The runs below search for the pressure that gives CuAg2Sn (P3m1) a volume per atom of 17.0 Å³, allowing 0.1 Å³ either way. They were done with PBEsol in VASP 6.6.1. The data set contains runs for 0, 2.5, 5 and 7.5 GPa, and for no other settings.

A first run is made at 0 GPa. It gives 17.5 Å³.

The value so far is too high. Since pressure lowers the volume per atom, the next run uses 2.5 GPa, which gives 17.1 Å³.

The result is within the tolerance, so the search stops here.